This search asks which biaxial strain in the (001) plane gives IrWO5 (Amm2) a strain normal to the plane of 0.714 %, to within 0.070 %. Each step is a PBEsol calculation in VASP. Only the settings -1.6, -0.8, +0.8 and +1.6 % are available for calculation.

A first calculation at +1.6 % yields -0.636 %.

The current value is too low. It is known that a crystal that is stretched in a plane usually gets thinner across it, so the search shifts to +0.8 % and finds -0.331 %.

A linear estimate places the target around -1.94 %. We take the nearest setting, -1.6 %, and obtain 0.682 %.

That is within the tolerance, so the search stops here.